This part searches for a value of the pressure that brings the density of BN (P6_3/mmc) to 2.361 g/cm³. Results within 0.010 g/cm³ count as a match. The method is rev-vdW-DF2, and the program is Quantum ESPRESSO 7.5. The calculations can only be done at 0, 1, 2 and 4 GPa.

I started at 0 GPa. This gives 2.295 g/cm³. So far the result is too low. Since pressure raises the density, the next setting should be 2 GPa. The run with 2 GPa gives 2.409 g/cm³. A straight line through the last two runs reaches the target at about 1.2 GPa. The nearest available setting is 1 GPa. It gives 2.358 g/cm³. The target of 2.361 g/cm³ is met within the tolerance. The search took three runs.

Here are all the runs in the order they were carried out.

| pressure (GPa) | density (g/cm³) |
|---|---|
| 0 | 2.295 |
| 2 | 2.409 |
| 1 | 2.358 |